This search looks among 13 crystals of space group C2/m that contain platinum for a transverse speed of sound of 2.56 km/s within 0.04 km/s. Candidates are taken one by one, and each is calculated with MACE-MPA-0 in MACE 0.3.16. The volume per atom of each candidate is known from earlier calculations and is listed in the table below.

| candidate | volume per atom (Å³) |
|---|---|
| FeNi2Pt | 12.568 |
| Al6Pt5Ru | 14.373 |
| HgPd2Pt | 16.704 |
| Zn2NiPt3 | 14.167 |
| CoPt | 13.481 |
| Pt4SiGe | 15.809 |
| Ca2PtRhO6 | 11.664 |
| Co4NiPt2 | 12.581 |
| Co2PdPt | 13.609 |
| Cu5Pt | 12.722 |
| Fe4NiPtIr2 | 13.121 |
| FeCoPt | 13.241 |
| CoPt2Rh | 14.386 |

Among crystals of space group C2/m that contain platinum, a larger volume per atom has mostly gone with a lower transverse speed of sound in earlier results. This guides which candidate to try next. Starting with Al6Pt5Ru, we obtain 2.25 km/s. This is too low, so we move to a crystal with a smaller volume per atom: CoPt, with 13.481 Å³. It gives 2.34 km/s. Since the result is below the target, the next candidate should have a smaller volume per atom. We choose Cu5Pt (12.722 Å³), which gives 2.19 km/s. The result for Cu5Pt moved away from the target, against the rule of thumb, so the volume per atom is not the only factor. We continue the search. Because the last result is too low, the next choice is Ca2PtRhO6, a crystal with a smaller volume per atom (11.664 Å³). It gives 3.09 km/s. We next take FeNi2Pt, whose volume per atom of 12.568 Å³ is closest to the linear estimate of 12.287 Å³ from the last two results. It gives 2.55 km/s. That is within the tolerance, so the search ends with this crystal.